Using LDA in VASP, runs on TiO2 (Pbcn) are made at several values of biaxial strain in the (100) plane until the density comes to 4.416 g/cm³, within 0.008 g/cm³. Only the settings -2, -1, 0, +1 and +2 % were available for the calculations.

The series began at 0 %, with a result of 4.455 g/cm³. It is known that stretching a crystal usually lowers its density. As the present value is too high, the search moved to +1 %, which gave 4.416 g/cm³. This result falls within the accepted tolerance around the target of 4.416 g/cm³. No further setting was tested.